The question was which of 14 point defects in crystals that contain sulfur has a change in volume per atom of 4.65 %, to within 0.06 %. I calculated the change in volume per atom for one candidate at a time with PBE+D3(BJ) in the unnamed code.

Here are the distances to the site's neighbours of the candidates, as known from previous calculations:

\begin{tabular}{lrrr}
\hline
candidate & crystal structure & defect & mean distance to neighbours (Å) \\
\hline
TaS3 & P2\_1/m & Se-doped, cell of 48 atoms & 2.6573 \\
VMo3S8 & Pmm2 & Re-doped, cell of 24 atoms & 2.3878 \\
In8TeSe6S & R3m & As-doped, cell of 32 atoms & 2.6024 \\
WSeS & P3m1 & As-doped, cell of 48 atoms & 2.5421 \\
VWSeS3 & P3m1 & 11.1\% Cl & 2.4034 \\
Mo4Te3Se2S3 & Cm & 16.7\% I & 2.8211 \\
SnS2 & CdI2 type & I-doped, +1.6\% biaxial strain in the (0001) plane, cell of 27 atoms & 3.0020 \\
NbWS4 & P-6m2 & 25\% Cl, +3\% biaxial strain in the (0001) plane & 2.5743 \\
TiSn3Se4S4 & P3m1 & Zr-doped, cell of 48 atoms & 2.6423 \\
Ga3InSe3S & P3m1 & 8.33\% Cd & 2.5939 \\
Zr3Se4S2 & R3 & Br-doped, cell of 36 atoms & 2.8194 \\
TaMoSe2S2 & P-6m2 & P-doped, cell of 24 atoms & 2.4622 \\
Al2SeS & P-6m2 & P-doped, cell of 72 atoms & 2.3003 \\
ReMoSe2S2 & Cm & N-doped, cell of 24 atoms & 2.0149 \\
\hline
\end{tabular}

Within point defects in crystals that contain sulfur, earlier results point to a larger change in volume per atom for those with a larger distance to the site's neighbours in most cases, so I used that as a guide.

1. The first candidate was P-doped TaMoSe2S2, with a change in volume per atom of −0.46 %.
2. With the result too low, I turned to I-doped SnS2, which has a larger distance to the site's neighbours (3.0020 Å), and obtained 4.62 %.

So this is the crystal in question, and the search ended after two runs.